The goal is a lattice parameter c of 17.761 Å for In6SbAs2P3 (P-4m2), with a tolerance of 0.030 Å. We vary the pressure and calculate each case with PBEsol in VASP. The choice is restricted. Runs are possible at 0, 2, 4, 6 and 8 GPa, and not at values in between.

The first run, at 0 GPa, gives 18.157 Å.

Here the result is too high. Since pressure usually shortens the lattice parameters, we can tell where to look rather than guess. The next run uses 4 GPa, and it yields 17.765 Å. The result lies within the tolerance, so no further runs are needed.